## Picking one of the crystals of space group I-42m by its density

Goal: find which of 11 crystals of space group I-42m has a density of 6.759 g/cm³, within 0.100 g/cm³. We calculate the density one candidate at a time with r2SCAN+D4 in the unnamed plane-wave code. The table below gives the mean atomic mass, known in advance, for each candidate.

| candidate | mean atomic mass (u) |
|---|---|
| In4CN2O | 64 |
| Be2InCuS4 | 41 |
| Zn3CdSe4 | 78 |
| LiMg2InS4 | 37 |
| Zn2AlAgS4 | 49 |
| ZnCd3Se4 | 90 |
| KMg2InS4 | 41 |
| Zn2GaAgS4 | 55 |
| Al4CN2O | 20 |
| Zn2AlAgO4 | 41 |
| Zn2GaAgSe4 | 78 |

For crystals of space group I-42m, earlier results link a higher mean atomic mass to a higher density in most cases. That guides which candidate comes next.

Zn2AlAgO4 goes first, with a density of 5.703 g/cm³. Since the value is too low, we try In4CN2O, which has a higher mean atomic mass (64 u). Result: 6.736 g/cm³. The result meets the target of 6.759 g/cm³, so this crystal is the answer.